**Matching a wanted transverse speed of sound among crystals of space group P6_3mc**

My aim was a crystal with a transverse speed of sound of 4.4 km/s, within 0.1 km/s, chosen from 9 crystals of space group P6_3mc. I calculated each candidate's transverse speed of sound in turn with r2SCAN in VASP. Here is the volume per atom of each candidate, as found in earlier calculations.

```
candidate  volume per atom (Å³)
HgS                        26.2
SiGe                       21.3
Si2GeC3                    10.8
CaGe2                      23.5
SiSn                       27.2
KSnAs                      31.7
Si2PbC3                    12.8
Si2SnC3                    12.2
KSnSb                      36.9
```

In earlier results for crystals of space group P6_3mc, a larger volume per atom is mostly paired with a lower transverse speed of sound. I used that pattern to decide which candidate to try.

I started with Si2GeC3, which gives 6.7 km/s. That is too high, so next comes a crystal with a larger volume per atom: CaGe2, with 23.5 Å³. It gives 3.0 km/s. Drawing a straight line through the last two results, I expect the target near a volume per atom of 18.7 Å³. The closest candidate left is SiGe, at 21.3 Å³, which gives 4.0 km/s. Falling short of the target, I turned to a crystal with a smaller volume per atom, Si2PbC3 at 12.8 Å³. It gives 4.4 km/s. With this, the search is over: this crystal is the one I was after.